Here are 8 crystals that contain sulfur. We want one whose lattice thermal conductivity at 300 K comes to 11.45 W/(m K), within 1.00 W/(m K). Candidates are calculated one after another with r2SCAN+D3(BJ) in the unnamed plane-wave code.

For every candidate, the mean atomic mass is already known:

```
candidate  structure  mean atomic mass (u)
MoS2        P6_3/mmc                    53
HfS2           Fd-3m                    81
HfS2       CdI2 type                    81
MoSeS          P-3m1                    69
HfS2            R-3m                    81
MoSeS          P-6m2                    69
InS              R3m                    73
InS            P-6m2                    73
```

Among crystals that contain sulfur, a higher mean atomic mass usually goes with a lower lattice thermal conductivity at 300 K. The search uses this as a guide.

1. We start with MoSeS (P-3m1). The calculation gives 45.04 W/(m K).
2. The result is too high. The next pick is HfS2 (Fd-3m), with a higher mean atomic mass of 81 u. It returns 5.51 W/(m K).
3. The result is too low. The next pick is InS (R3m), with a lower mean atomic mass of 73 u. It returns 11.89 W/(m K).

This crystal matches 11.45 W/(m K) closely enough. The search is over.